Among 10 films that contain nickel, I looked for one with a density of states near the Fermi level of 0.921 states/eV per atom, within 0.040 states/eV per atom. I calculated the density of states near the Fermi level with PBE in VASP, one candidate at a time.

The table below lists the mean nearest-neighbour distance of each candidate, taken from earlier calculations.

```
candidate,crystal structure,film,mean nearest-neighbour distance (Å)
VNiPd(110),Imm2,4.3 Å,2.41
CoNi3B2(110),Fmm2,5.4 Å,2.03
Ni3Pd(111),–,"8 Å, Ni at the surface",2.52
LaNi2As2(100),P4/nmm,8.5 Å,2.49
Fe2Ni(110),I4/mmm,7.0 Å,2.46
CoNiSi4(100),C2/m,18.6 Å,2.30
FeNiPt(100),Imm2,6.7 Å,2.50
Co2Ni5(110),–,"9 Å, Co at the surface",2.41
NiPt(110),P4/mmm,7.7 Å,2.59
NiPdPt2(110),Pmmm,8.9 Å,2.67
```

Earlier results show that, among films that contain nickel, a larger mean nearest-neighbour distance mostly goes with a higher density of states near the Fermi level. This guided which candidate I tried next. The search began with LaNi2As2(100), which gave a density of states near the Fermi level of 0.707 states/eV per atom. That is too low, so I moved to a crystal with a larger mean nearest-neighbour distance: NiPt(110), at 2.59 Å. It gave 1.628 states/eV per atom. The last two results place the target at a mean nearest-neighbour distance of about 2.51 Å on a straight line. Nearest among the remaining crystals is FeNiPt(100) (2.50 Å), which gave 0.916 states/eV per atom. With this result within the tolerance, the search is over after three runs, and this is the crystal I was after.